Target: a minimum direct gap of 3.640 eV, within 0.200 eV. Candidates: 11 crystals of four elements. Each is calculated in turn with PBE0@PBE, using GPAW. Before these calculations, each structure was relaxed with PBEsol. Each candidate's mean atomic mass, known in advance, is given below.

```
candidate   structure  mean atomic mass (u)
LaTaN2O          Fmmm                  72.8
SrLi2SiO4      P3_121                  24.2
BaAlSiH          P3m1                  48.4
Zn3HgSeS3        P3m1                  71.5
Al4GaInAs6       P3m1                  61.8
Si2GeSnO8        Immm                  31.3
NaLaHf2O6      P4/mmm                  61.5
RbSO2F         P2_1/m                  33.7
CsCSN            Pnma                  47.7
KLiTa2S6           R3                  60.0
Ag5PS4Cl2        Amm2                  64.1
```

Earlier results for crystals of four elements show that those with a higher mean atomic mass mostly have a smaller minimum direct gap. This guides the choice.

Starting with CsCSN, the calculation gives 6.165 eV. Too high, so next a crystal with a higher mean atomic mass: Ag5PS4Cl2, at 64.1 u. It gives 3.642 eV. This matches the target of 3.640 eV, so this crystal is the one sought. The search ends after two runs.